Question: at which biaxial strain in the (001) plane does the strain normal to the plane of YZn (CsCl type) reach 2.2 %, within 0.2 %? I answer it with PBE calculations in SIESTA. Runs are possible at -2, -1, +1 and +2 % only, so I have to work with those points.

First run at +1 %: -1.0 %. The value so far is too low. Since a crystal that is stretched in a plane usually gets thinner across it, I moved to -2 %, which gives 2.1 %. The result matches the target of 2.2 % closely enough, so I end the search.